At which pressure does the band gap of AgCNO (Cmcm) reach 2.565 eV, within 0.030 eV? We answer this with N12-SX calculations in VASP. The crystal structures were relaxed beforehand with r2SCAN+D3(BJ). Calculations can be done at 0, 2, 4, 6 and 8 GPa only.

The first run, at 0 GPa, gives 2.988 eV.

The first run was at an end of the available range, and the result came out too high. This leaves settings on one side only. The next choice is 2 GPa, which gives 2.711 eV.

The last step went the right way but not far enough. The next run is at 4 GPa. It gives 2.570 eV.

This lies within the tolerance. The search stops here, after three runs.